For Ti3Bi4O12 (I4/mmm), we are looking for the pressure that gives a volume per atom of 11.788 Å³ within 0.030 Å³. Each run is a PBEsol calculation in VASP 6.6.1. Only 0, 2.5, 5 and 7.5 GPa are open to us as settings for the runs.

Starting from 0 GPa, we get 12.402 Å³.

So far the result is too high. Since pressure lowers the volume per atom, we moved to 2.5 GPa next, and that gave 12.182 Å³.

A straight line through the last two runs reaches the target at about 7.0 GPa. The nearest setting we can use is 7.5 GPa, which gives 11.797 Å³.

This meets the target of 11.788 Å³ within the tolerance, and the search is finished.

Here are all the runs so far, in the order they were made.

| pressure (GPa) | volume per atom (Å³) |
|---|---|
| 0 | 12.402 |
| 2.5 | 12.182 |
| 7.5 | 11.797 |